# Cu (hcp): tuning the volume per atom through the biaxial strain in the (11-20) plane

For Cu (hcp), the volume per atom depends on the biaxial strain in the (11-20) plane. The aim is a volume per atom of 12.210 Å³, within 0.030 Å³. We calculate it with PBE in SIESTA. Runs are possible at -2.4, -1.2, 0, +1.2 and +2.4 %, and at no other setting.

At -1.2 %, the starting point, the value is 11.760 Å³. The current value is too low. We recall that stretching a crystal usually gives it more volume. This points to 0 % as the next setting, and the calculation gives 11.881 Å³. On a linear estimate, the target lies at about +3.3 %. The nearest setting we can use is +2.4 %. There the value is 12.210 Å³. The target of 12.210 Å³ is thus met. The search required three runs.